At what strain along [100] under uniaxial stress is the volume per atom of TiTaNb2C4 (P2/m) equal to 11.02 Å³, within 0.01 Å³? We answer with PBE runs in CP2K. The search is restricted to 0, +1.5, +3 and +4.5 %, since no other settings can be run.

Run 1, at 0 %, gives 10.93 Å³.

With the value too low and given that stretching a crystal usually gives it more volume, the search moves to +3 %. Result: 11.11 Å³.

The last two runs, joined by a straight line, meet the target at about +1.5 %. At +1.5 %, the nearest setting, the result is 11.02 Å³.

This matches 11.02 Å³ within the tolerance, which ends the search.